**Searching sulfur-doped crystals for a crystal with a given gap between filled and empty levels**

Target: a gap between filled and empty levels of 0.422 eV, within 0.020 eV, among 11 sulfur-doped crystals. Each candidate is calculated with LDA in CP2K, one after the other. Earlier calculations give the change in volume per atom of each candidate, listed below.

```
candidate     crystal structure                     defect  change in volume (%)
Sb4Te5Se                    R3m  S-doped, cell of 40 atoms                 -0.45
GeBi2Te4                   R-3m  S-doped, cell of 28 atoms                 -1.47
Sc2Ge2Te5                 P-3m1  S-doped, cell of 36 atoms                 -1.63
Sb2Te2Se                   R-3m  S-doped, cell of 65 atoms                 -0.25
GeSb2Te2Se2                 R3m  S-doped, cell of 28 atoms                 -0.64
Sc2Ge3Te3Se3               C2/m  S-doped, cell of 33 atoms                 -0.68
GeBi4Te7                  P-3m1  S-doped, cell of 36 atoms                 -1.11
ZnGeP2                    P-4m2  S-doped, cell of 32 atoms                  0.83
Al4AsP3                      Pm  S-doped, cell of 32 atoms                 -0.10
HgSe                zinc blende  S-doped, cell of 54 atoms                 -0.47
ZnSiN2                      R3m  S-doped, cell of 28 atoms                  4.10
```

In sulfur-doped crystals, the gap between filled and empty levels is mostly smaller when the change in volume per atom is larger, as earlier results show. The search uses this trend to pick candidates.

The first candidate is S-doped HgSe, with a gap between filled and empty levels of 0.000 eV.

Since the value is below the target, a crystal with a smaller change in volume per atom is chosen next. This is S-doped Sc2Ge2Te5, at -1.63 %, and it gives 0.548 eV.

Drawing a straight line through the last two results places the target near a change in volume per atom of -1.36 %. Next is S-doped GeBi2Te4 (-1.47 %), which gives 0.425 eV.

This crystal meets the target of 0.422 eV, found after three runs.